# Searching crystals with the half-Heusler structure for a target elastic constant C11

Which of 14 crystals with the half-Heusler structure has an elastic constant C11 of 121 GPa, within 9 GPa? The elastic constant C11 is calculated with MACE-MPA-0 in MACE 0.3.16 for one candidate at a time.

Earlier calculations give the mean nearest-neighbour distance of each candidate, listed in the following table.

| candidate | mean nearest-neighbour distance (Å) |
|---|---|
| DyPtBi | 2.910 |
| LiAlGe | 2.595 |
| ScNiAs | 2.520 |
| TiRuTe | 2.669 |
| YAlAu | 2.879 |
| LaPtBi | 3.008 |
| ZrNiGe | 2.553 |
| InCuPt | 2.608 |
| ZrCoP | 2.464 |
| BaICl | 3.429 |
| LiZnP | 2.492 |
| TiFeTe | 2.516 |
| VNiSi | 2.373 |
| AlAgGe | 2.684 |

Among crystals with the half-Heusler structure, a larger mean nearest-neighbour distance mostly goes with a smaller value of elastic constant C11, according to earlier results. The search makes use of this.

For TiRuTe, the first candidate, the calculation gives 237 GPa. To bring the value down, the next candidate is LaPtBi, with a larger mean nearest-neighbour distance of 3.008 Å. Its result is 125 GPa. This is the crystal that was looked for, and the search ends.